**Matching a target bulk modulus within crystals that contain zinc**

We are looking for a crystal among 12 crystals that contain zinc with a bulk modulus of 71 GPa, give or take 5 GPa. Each candidate is calculated in turn with PET-OMat-S in UPET. We start from the formation energy of the candidates, which earlier calculations have already provided.

```
candidate     structure  formation energy (eV/atom)
ZnAl3Co12        P4/mmm                      -0.115
ZnAl4As4Se          R3m                      -0.524
Mg3Zn3Cd2S8        Cmm2                      -0.991
Nb6ZnNi            Pm-3                      -0.030
Zn2Be2SeS3         P3m1                      -0.829
Zn2Pb3Se2S3          Cm                      -0.552
ZnNiSn2           P-3m1                      -0.155
HfZnCd             Imma                      -0.012
Zn4TeSe3          P-43m                      -0.636
Mg2ZnCdSe4           Pm                      -0.949
ZnSnTeC      I2_12_12_1                       0.442
ZnCd7Te4S4          R3m                      -0.501
```

The choice is guided by a trend seen in earlier results for crystals that contain zinc: the ones with a higher formation energy mostly have a higher bulk modulus. Our first calculation is for Mg3Zn3Cd2S8. The result is 59 GPa. The result is below the target, so we move to a higher formation energy and try Zn2Be2SeS3, at -0.829 eV/atom. It gives 73 GPa. This crystal meets the target of 71 GPa within the tolerance, and the search ends.